To establish the biaxial strain in the (100) plane at which the minimum direct gap of GaIn3S4 (Cm) equaled 1.43 eV to within 0.04 eV, a series of rSCAN calculations was run in GPAW. Structural relaxation had been performed beforehand with r2SCAN+D3(BJ). Only the settings -2, -1, 0, +1 and +2 % were available for the calculations.

The search began at 0 %, which gave 1.24 eV.

With the value below the target and only one run available, the direction was unknown. A second run at +2 % gave 0.83 eV.

Drawing a straight line through the last two points gave an estimate of about -0.9 %. The nearest available setting was -1 %, which gave 1.44 eV.

This value fell within the tolerance, so the search was concluded after three runs.